### Search among crystals of space group P-1 for a given formation energy

This entry records a search among 10 crystals of space group P-1 for one with a formation energy of −0.5466 eV/atom, to within 0.0800 eV/atom. Candidates are calculated one after another using PBEsol in VASP 6.6.1.

Earlier calculations provide the volume per atom for every candidate, as given in the following table.

```
candidate,volume per atom (Å³)
TaNb2WO8,11.5
In2AuSb2,24.6
HfPt8Mo,15.3
Ca2MgBi2H4O10,12.2
LiMn3CrO8,10.6
ZrSi2GeO8,9.4
La3SiI5,39.6
ScTaO4,10.8
Fe2SbAsS2,15.0
HfTiSn2O8,11.8
```

Among crystals of space group P-1, a larger volume per atom has in earlier results mostly gone with a higher formation energy, and the selection is made accordingly. Starting with Ca2MgBi2H4O10, the result was −1.6323 eV/atom. The result falls short of the target. The next candidate is therefore In2AuSb2, whose volume per atom is larger at 24.6 Å³. Its result was −0.0595 eV/atom. Too high. Following the rule of thumb, HfPt8Mo was chosen next for its smaller volume per atom of 15.3 Å³, and it gave −0.5181 eV/atom. This identifies the crystal in question, and no further candidates were examined.